Here the aim is to adjust the share of S replaced by Se until the lattice parameter a of ScS (rock salt) comes within 0.0100 Å of 5.3938 Å. Each run is a calculation with PBEsol in Quantum ESPRESSO 7.5. Only the settings 0, 25, 50, 75 and 100 % are available for the calculations.

The first run, at 75 %, gives 5.3348 Å. The result falls short of the target. With only one point, the right direction is unknown, so a second calculation follows at 100 %. It gives 5.3926 Å. Since this value is close enough to the target of 5.3938 Å, the search is complete. It took two runs.